Target: a maximum gap near the Fermi level of 0.946 eV, within 0.100 eV. Candidates: 8 gallium-doped crystals that contain nitrogen. Method: PBE in Quantum ESPRESSO, one candidate per run.

Earlier calculations provide these changes in volume per atom for the candidates:

| candidate | crystal structure | defect | change in volume (%) |
|---|---|---|---|
| Al2PN | P3m1 | Ga-doped, cell of 36 atoms | 0.5 |
| Si2N2O | Cmc2_1 | Ga-doped, cell of 30 atoms | 2.5 |
| Al2InN3 | P3m1 | Ga-doped, cell of 36 atoms | 0.5 |
| Ge2SiN4 | Cc | Ga-doped, cell of 28 atoms | 0.8 |
| Si5GeN8 | I-4 | Ga-doped, cell of 28 atoms | 2.3 |
| SiGeN2O | Cm | Ga-doped, cell of 30 atoms | 3.3 |
| SiGe5N8 | Pm | Ga-doped, cell of 28 atoms | 1.0 |
| ZnSiN2 | R3m | Ga-doped, −1.6% biaxial strain in the (0001) plane, cell of 28 atoms | 0.6 |

Within gallium-doped crystals that contain nitrogen, earlier results indicate that the maximum gap near the Fermi level is mostly larger where the change in volume per atom is larger. This guides which candidate comes next.

The first run, on Ga-doped Si2N2O, yields 4.595 eV. Since the result lies above the target, Ga-doped Al2PN comes next, with a smaller change in volume per atom of 0.5 %. Its value is 0.340 eV. A straight line through the last two results puts the target at a change in volume per atom of about 0.8 %. Of the remaining candidates, Ga-doped Ge2SiN4 comes nearest, at 0.8 %, and gives 2.362 eV. By a linear estimate from the last two results, the target lies near a change in volume per atom of 0.6 %. The closest candidate left is Ga-doped ZnSiN2 (0.6 %), which yields 0.923 eV. This is the crystal the search was looking for.